Finding the biaxial strain in the (10-10) plane that gives ScAl2GaO6 (R3) a target minimum direct gap

We ask at which biaxial strain in the (10-10) plane the minimum direct gap of ScAl2GaO6 (R3) reaches 4.70 eV, within 0.03 eV. We answer this with LDA calculations in VASP. Calculations are available only at 0, +1.2, +2.4 and +3.6 %.

The initial setting is +1.2 %. It yields 4.53 eV.
The first value is too low. To learn which way to move, we run at +2.4 %. This gives 4.29 eV.
Fitting a straight line to the last two points gives roughly +0.4 %. The nearest setting we can use is 0 %. It returns 4.70 eV.
This is within the tolerance, so no further run is needed.

The full sequence of runs is summarized below.

```json
[
  {"strain (%)": 1.2, "minimum direct gap (eV)": 4.53},
  {"strain (%)": 2.4, "minimum direct gap (eV)": 4.29},
  {"strain (%)": 0, "minimum direct gap (eV)": 4.70}
]
```